This entry determines the strain along [1-100] under uniaxial stress at which the volume per atom of VInP2Br2 (P-6m2) reaches 22.81 Å³, within 0.01 Å³, using PBE+D3(BJ) calculations in VASP. The data cover the settings -3, -2, -1 and 0 % and no others.

A first calculation at −2 % returns 22.63 Å³.

The value so far is too low. Since stretching a crystal usually gives it more volume, the next setting is 0 %, on the side this points to. It gives 22.81 Å³. With that, the result lies within the tolerance, and the search stops after two runs.